# Search of crystals of space group P2/m for a given maximum atomic spin moment

Goal: among 10 crystals of space group P2/m, find one with a maximum atomic spin moment of 3.1 μB, within 0.2 μB. Maximum atomic spin moment is calculated one candidate at a time with PBE+U in VASP 6.6.1.

For each candidate, volume per atom is already known from earlier calculations:

```
candidate    volume per atom (Å³)
GdNiSi3                     16.67
Na5Ni9O16                   10.37
MnCu3RhO5                   11.75
GdNiGe3                     18.55
CoPtIr2O6                   11.51
Cr3NiAg4O8                  11.72
Na4Cr3NiO8                  10.66
Na4Mn7CoO16                 11.61
Mn4PdO5                     12.80
Sr2Fe3O5                    14.46
```

The choice follows a trend seen before in crystals of space group P2/m. A larger volume per atom there mostly means a larger maximum atomic spin moment. Run 1, Sr2Fe3O5: 3.7 μB. This is too high, so a crystal with a smaller volume per atom comes next: Mn4PdO5, whose volume per atom is 12.80 Å³. It gives 4.6 μB. Against expectation, Mn4PdO5 lands further from the target. So volume per atom is not the only factor. Result too high. Next candidate Na4Cr3NiO8, volume per atom 10.66 Å³, smaller than before. Result 3.0 μB. The result is close enough to 3.1 μB, so this crystal is the one. Search finished.